A search for a wanted formation energy among crystals of 5 elements

This search covers 12 crystals of 5 elements. The target formation energy is -1.042 eV/atom, with a tolerance of 0.100 eV/atom. One candidate at a time is calculated with PBEsol, using VASP 6.6.1.

The table below lists the mean atomic mass of each candidate. These values are already known.

```
candidate,mean atomic mass (u)
CsRbLiInCl6 (F-43m),55.28
CsRbSiI5Br (Imm2),106.76
BaSrScNbO6 (R3),45.88
AlIn2BSb2As2 (Amm2),82.60
SrMgHfTiO6 (Pmmm),43.43
SrZrNbPbO6 (I-4),57.49
ScAl2GeNO (R-3m),33.59
AlGa3Si4Pb4H4 (P3m1),73.83
Al8InBSb4As6 (Pm),63.90
Y3AlGa3InN8 (C222),45.61
Mg2ZnCdSe2S2 (Cmm2),56.06
Al7Ga2InSb6As4 (Pm),73.67
```

For crystals of 5 elements, earlier results link mean atomic mass and formation energy. When the mean atomic mass is higher, the formation energy is mostly higher as well. This guides the search. The first candidate is AlGa3Si4Pb4H4. Its formation energy comes out at 0.229 eV/atom. The value lies above the target. So the next candidate should have a lower mean atomic mass. We take Mg2ZnCdSe2S2, whose mean atomic mass is 56.06 u. The result is -0.972 eV/atom. This value is close enough to -1.042 eV/atom. The search is complete after two runs.